Going through crystals that contain germanium to hit a chosen minimum direct gap

We're looking among 11 crystals that contain germanium for one with a minimum direct gap of 0.413 eV, to within 0.100 eV. We work through them one by one, using MS2 in VASP. The atomic positions and cells were relaxed with PBEsol first. Here's the mean atomic mass of each candidate, which we already know:

| candidate | structure | mean atomic mass (u) |
|---|---|---|
| ZrGePb2O6 | Amm2 | 67.42 |
| Si3Ge | Imm2 | 39.22 |
| YTaGe2O6 | Fm-3m | 51.11 |
| Si3Ge4Sn | P3m1 | 61.69 |
| GeSiC2 | R3m | 31.18 |
| GePbSeS | Pmn2_1 | 97.72 |
| SiGeO4 | Imm2 | 27.45 |
| Si3Ge3N8 | Pm | 29.59 |
| Ge2TeSe | R-3m | 87.96 |
| Ti2GeSnO8 | Pmmm | 34.59 |
| Ge6Te5S | P1 | 92.15 |

Looking at earlier results for crystals that contain germanium, we see that a higher mean atomic mass usually comes with a smaller minimum direct gap. That tells us where to look. We start with Ge6Te5S, and its minimum direct gap comes out at 0.579 eV. Since the result is above the target, we pick GePbSeS with its higher mean atomic mass of 97.72 u. That gives 0.460 eV. So the search stops here: this crystal is the one, found after two runs.